This section searches 16 crystals of space group R3m for one with a minimum direct gap of 1.534 eV to within 0.070 eV, calculating the minimum direct gap of each candidate in turn with LDA in CP2K.

The candidates and their formation energy, taken from earlier calculations:

```
candidate   formation energy (eV/atom)
Zn3Cd2Te5                       -0.380
InBi3Se3S3                      -0.401
ZnS                             -0.944
AsPTe2Se                        -0.002
Al7AsP6                         -0.614
Mg5Te4S                         -0.903
MgPbTeSe                        -0.688
Mg4PbTe4Se                      -0.709
Y3InSe3S3                       -1.667
ZnCdSeS                         -0.687
Ga4AsP3                         -0.395
Cd2SnPb2S5                      -0.573
SiPbP2                           0.051
Cd5Se4S                         -0.554
ScBi2SbTe6                      -0.438
InSbSe3                         -0.376
```

For crystals of space group R3m, earlier results indicate that the minimum direct gap is mostly smaller when the formation energy is higher. This is used to select candidates.

Run 1: InBi3Se3S3, minimum direct gap 0.271 eV.

Since the result falls short of the target, the search turns to ZnS, whose formation energy is lower, at -0.944 eV/atom. Its result is 2.087 eV.

By a linear estimate, the target corresponds to a formation energy of roughly -0.779 eV/atom. Of those left, Mg4PbTe4Se, at -0.709 eV/atom, is the closest and yields 1.542 eV.

This crystal satisfies the tolerance for the target value 1.534 eV, which ends the search after three runs.